# Crystals that contain tin screened for a prescribed maximum zone-centre phonon frequency without LO shift

The aim is to identify which of 11 crystals that contain tin has a maximum zone-centre phonon frequency without LO shift of 253 cm⁻¹ within 20 cm⁻¹. Candidates are calculated one after another with PBE in GPAW 26.7.0.

The mean nearest-neighbour distance of each candidate, known from earlier calculations, is listed below.

```
candidate         structure  mean nearest-neighbour distance (Å)
HfNiSn         half-Heusler                                2.649
SiSn                  P-3m1                                2.566
CuSnPF               P4/mmm                                2.266
SiGe2Sn               I-42d                                2.499
SnPbTe3                 R3m                                3.052
GeSn2C                 P3m1                                2.345
MgSnN2                 P3m1                                2.061
SiGeSn2                Pmm2                                2.586
SnPbO3     cubic perovskite                                2.228
SnPbSe2                R-3m                                3.049
ZrSn3S8                R-3m                                2.596
```

In earlier results for crystals that contain tin, the maximum zone-centre phonon frequency without LO shift is mostly lower when the mean nearest-neighbour distance is larger. The selection of candidates is based on this. The search starts with GeSn2C, which gives 505 cm⁻¹. A larger mean nearest-neighbour distance is sought in the next candidate because the last result lies above the target. This leads to ZrSn3S8, with 2.596 Å, which gives 318 cm⁻¹. Drawing a straight line through the last two points, the target should sit near a mean nearest-neighbour distance of 2.683 Å. HfNiSn is nearest among those left, with 2.649 Å, and comes out at 221 cm⁻¹. The search was concluded without a match after three runs. Based on the results obtained and the rule used to guide the search, the sought crystal is expected to have a mean nearest-neighbour distance between 2.596 Å and 2.649 Å, but none of the untried candidates falls within this range. The closest result was obtained for HfNiSn, with 221 cm⁻¹.